# Choice of share of Ge replaced by C to reach a specified lattice parameter a for Si3Ge3N8 (Pm)

This section determines, by PBEsol calculations in GPAW 26.7.0, the share of Ge replaced by C that brings the lattice parameter a of Si3Ge3N8 (Pm) to 7.310 Å with a tolerance of 0.050 Å. The set of permitted settings is limited to 0, 33.3, 66.7 and 100 %, and any run must use one of these.

At 0 %, the starting point, the result is 7.852 Å. The first run was made at one end of the range of settings, and its value came out too high. Only settings on one side of it therefore remain, so 66.7 % was run next, giving 7.327 Å. This is within tolerance of the target, so the search ends here.